### Finding the biaxial strain in the (001) plane at which Ti3IrSi4 (Pm) reaches a target density

The density of Ti3IrSi4 (Pm) is to reach 6.502 g/cm³, within 0.005 g/cm³, by a suitable choice of biaxial strain in the (001) plane. Calculations with r2SCAN in VASP 6.6.1 find it. The search is restricted to -1, -0.5, 0, +0.5 and +1 %, since no other settings can be run.

Start at 0 %: the result is 6.475 g/cm³. The value is too low. We know that stretching a crystal usually lowers its density, so -1 % is the setting to try, and it yields 6.524 g/cm³. A linear estimate gives about -0.55 %. The nearest setting that can be run is -0.5 %. It gives 6.500 g/cm³. This lies within the tolerance, so the search ends after three runs.